**Reaching a set band gap in ScZnInO4 (R3m) by adjusting the biaxial strain in the (0001) plane**

This section searches for the biaxial strain in the (0001) plane at which ScZnInO4 (R3m) has a band gap of 1.691 eV, within 0.007 eV. The runs use PBE in VASP. At present, the runs are limited to -1, 0, +1 and +2 %.

The first run, at 0 %, gives 1.726 eV. At this point the value is too high. To find out which way to go, a run at −1 % is added, and it gives 1.744 eV. The last two runs, joined by a straight line, point to about +1.9 %. The nearest setting available is +2 %, and it gives 1.608 eV. Since the results at 0 % and +2 % bracket the target, +1 % is tried next and gives 1.689 eV. This is within the tolerance, so the search ends here.